Question: at which biaxial strain in the (0001) plane does the mean nearest-neighbour distance of SiGe3 (P3m1) reach 2.431 Å, within 0.003 Å? Answered by calculations with GFN1-xTB in tblite. Given: calculations can be carried out at -4.5, -3, -1.5 and 0 % and at no intermediate or further setting.

First run, at -4.5 %: 2.424 Å.

The value so far is too low. Since stretching a crystal usually moves its atoms apart, the next setting is -3 %, on the side this indicates. It gives 2.441 Å. The target 2.431 Å falls between the results for -4.5 % and -3 %, which are adjacent settings. Both miss the tolerance. Closest: -4.5 %, at 2.424 Å. A straight line between the two results crosses the target near -3.9 %.